The aim is to find the biaxial strain in the (111) plane at which MgO (rock salt) has a mean nearest-neighbour distance of 2.0600 Å (within 0.0020 Å), using LAK calculations carried out with VASP. Only the settings -3.6, -2.4, -1.2 and 0 % were accessible in the calculations.

Starting at 0 %, the calculation yields 2.1016 Å. So far the result is too high, and stretching a crystal usually moves its atoms apart. The search therefore moves to -1.2 %, where the value is 2.0876 Å.

From a straight line through the two most recent results, the target should be met at roughly -3.6 %. At -3.6 %, the nearest available setting, the result is 2.0599 Å. Since this is within the tolerance, no further runs are needed, and the search is complete after three runs.